The task is to find, among 11 films that contain bromine, a crystal whose ionisation energy is 5.161 eV within 0.100 eV. Each candidate is calculated in turn with PBE, using VASP. The geometries are those obtained by relaxing each crystal with PBEsol. From earlier calculations, the candidates have the following band gaps:

<table>
<tr><th>candidate</th><th>crystal structure</th><th>film</th><th>band gap (eV)</th></tr>
<tr><td>CaCdAsBr(11-20)</td><td>P-6m2</td><td>9.6 Å</td><td>1.50</td></tr>
<tr><td>NaAgBrCl(11-20)</td><td>R3m</td><td>8.1 Å</td><td>2.40</td></tr>
<tr><td>CdSbS2Br(010)</td><td>C2/m</td><td>7.8 Å</td><td>1.86</td></tr>
<tr><td>BaBiBrO2(100)</td><td>I4mm</td><td>6.1 Å</td><td>1.59</td></tr>
<tr><td>Cs2NaBr3(11-20)</td><td>P-3m1</td><td>9.5 Å</td><td>3.88</td></tr>
<tr><td>LiCuBrCl(11-20)</td><td>P3m1</td><td>9.7 Å</td><td>2.18</td></tr>
<tr><td>Mg3H2Br2Cl2(100)</td><td>–</td><td>7 Å, Br at the surface</td><td>4.23</td></tr>
<tr><td>Cs2BrCl(11-20)</td><td>R-3m</td><td>5.0 Å</td><td>4.19</td></tr>
<tr><td>CsBr(110)</td><td>CsCl type</td><td>15.0 Å</td><td>4.00</td></tr>
<tr><td>Cs3I2Br(100)</td><td>Cmmm</td><td>15.7 Å</td><td>3.40</td></tr>
<tr><td>LiBr(10-10)</td><td>wurtzite</td><td>14.3 Å</td><td>4.95</td></tr>
</table>

Guide for the search: in earlier results for films that contain bromine, a larger band gap mostly came with a higher ionisation energy. First comes CaCdAsBr(11-20), whose ionisation energy is 4.490 eV. The value falls short of the target. A crystal with a larger band gap is next, NaAgBrCl(11-20) with 2.40 eV, and it gives 5.562 eV. A straight line through the last two points reaches the target at a band gap near 2.06 eV. Closest among the rest is LiCuBrCl(11-20), with 2.18 eV, giving 5.144 eV. This is the crystal sought. It was found after three runs.